# Finding the strain along [110] under uniaxial stress at which CsClO4 (F-43m) reaches a target uniaxial stress

To find the strain along [110] under uniaxial stress that brings the uniaxial stress of CsClO4 (F-43m) to 0.12 GPa (tolerance 0.01 GPa), we ran a series of PBE calculations in VASP. Only the settings -1, -0.5, +0.5 and +1 % are accessible in the present set of runs.

The first run, at −1 %, gives −0.09 GPa. At this stage the result was too low. It is known that more stretching needs more tensile stress, so −0.5 % was chosen next, giving −0.05 GPa. Because the previous step did not go far enough, the next run was at +0.5 %. It gives 0.06 GPa. A straight line through the last two runs reaches the target at about +1.05 %. The nearest available setting, +1 %, gives 0.12 GPa. This lies within the tolerance, and the search for 0.12 GPa ended after four runs.